The task is to tune the pressure for Zr (hcp) until its volume per atom is 21.70 Å³, give or take 1.00 Å³. Each run is an r2SCAN calculation in the unnamed code. Only 0, 30, 75 and 100 GPa can be used as settings.

First run: 30 GPa. Result: 18.72 Å³.

We try 0 GPa next, because the value is too low and pressure lowers the volume per atom. The run gives 23.51 Å³.

The neighbours 0 GPa and 30 GPa enclose the target of 21.70 Å³. Still, neither result is within the tolerance. The best available setting is 0 GPa, with 23.51 Å³. A linear estimate places the target at roughly 11 GPa.